Search over the strain along [100] under uniaxial stress for a desired mean nearest-neighbour distance of TiTaVWC2 (Pm)

For TiTaVWC2 (Pm), the aim is a mean nearest-neighbour distance of 2.1009 Å within 0.0010 Å. The strain along [100] under uniaxial stress is varied, and each setting is calculated with MACE-MPA-0 in MACE 0.3.16. Only the settings 0, +0.75, +1.5 and +2.25 % were available for the runs.

The initial setting is +2.25 %, and it gives 2.1058 Å. With the value too high, the choice of the next setting follows from the fact that stretching a crystal usually moves its atoms apart. Accordingly, +1.5 % is tried next, and it yields 2.1053 Å. That moved in the right direction, though not far enough. Continuing to +0.75 % gives 2.1029 Å. Based on a linear estimate through the last two runs, the target should lie at about +0.13 %. At 0 %, the nearest available setting, the result is 2.0975 Å. Between 0 % and +0.75 % the result passes the target of 2.1009 Å, but neither of these neighbouring settings lands within the tolerance. The best available result is 2.1029 Å, from +0.75 %. Linear interpolation places the target at roughly +0.47 %.